## Biaxial strain in the (010) plane needed for a chosen band gap in NbPb2BiO6 (Amm2)

Question: at which biaxial strain in the (010) plane does the band gap of NbPb2BiO6 (Amm2) reach 2.73 eV, within 0.01 eV? We answer this with HSE06@PBE calculations in GPAW 26.7.0. All calculations start from structures relaxed with r2SCAN. Runs are only possible at -3, -2, -1 and 0 %.

The search begins at 0 %, with a result of 2.62 eV. Run one sat at the edge of the available settings. The value it gave was too low. So the search can only move one way from here. Next up is −1 %, which gives 2.67 eV. The last two runs suggest, by a straight line, a setting of about −2.2 %. The closest we can use is −2 %. It gives 2.73 eV. This meets the target. At −2 %, the value is 2.73 eV, after three runs in total.

All runs from this page are collected here. They appear in the order they were made.

| strain (%) | band gap (eV) |
|---|---|
| 0 | 2.62 |
| −1 | 2.67 |
| −2 | 2.73 |